To find the biaxial strain in the (0001) plane that gives GaInSbAs (R3m) a volume per atom of 30.04 Å³ (within 0.03 Å³), we ran a series of PBE calculations in VASP. Keep in mind that the calculations are available at 0, +0.5, +1 and +1.5 % and at no other settings.

Run 1 is at +1.5 % and yields 30.51 Å³. The current value is too high, and stretching a crystal usually gives it more volume. This points to +1 % as the next setting. The run gives 30.28 Å³. The last two runs suggest, by a straight line, a setting of about +0.48 %. At +0.5 %, the closest available, the result is 30.05 Å³. That result is close enough to the target, and the search ends.